This search aimed to find the pressure that brings the minimum direct gap of YAlInN3 (I4mm) to 0.99 eV, within 0.01 eV. All runs used PBEsol in GPAW 26.7.0. Runs were only possible at 0, 2.5, 5, 7.5 and 10 GPa.

A first run was made at 0 GPa and gave 1.02 eV. After the first run at the end of the range gave too high a value, the only settings left were on one side of it. We ran 5 GPa next. The result was 0.96 eV. Following a straight line through the last two points, the target should be reached near 2.5 GPa. We used 2.5 GPa, the nearest available setting, and obtained 0.99 eV. This was within the tolerance, so the search ended after three runs.

The table below lists every run in the order it was carried out.

| pressure (GPa) | minimum direct gap (eV) |
|---|---|
| 0 | 1.02 |
| 5 | 0.96 |
| 2.5 | 0.99 |